At which share of Ni replaced by Li does the mean nearest-neighbour distance of MgInNi2 (I4/mmm) reach 2.6652 Å, within 0.0070 Å? We answer this with calculations using PBEsol in SIESTA 5.4.2. The available settings are 0, 25, 50, 75 and 100 %. Values between them cannot be run.

At 0 %, the first run gives 2.6480 Å.

The result of the first run, made at the edge of the range of settings, was below the target. This leaves settings on one side only. Of these, 25 % is run next, with the result 2.6646 Å.

No further runs are needed, because this value is within the tolerance. In total, the search took two runs.